This search targets a mean nearest-neighbour distance of 1.811 Å, within 0.002 Å, for Al3GaO6 (Cm). The variable is the biaxial strain in the (010) plane, and PBE calculations in the unnamed plane-wave code supply each value. Only the settings 0, +1.5, +3 and +4.5 % enter the calculations, so the answer must come from among them.

At +1.5 %, the first calculation yields 1.822 Å.

The search now has a value that is too high. Because stretching a crystal usually moves its atoms apart, it turns to 0 %, and this run produces 1.812 Å. This meets the target of 1.811 Å within the tolerance, so no further runs are needed.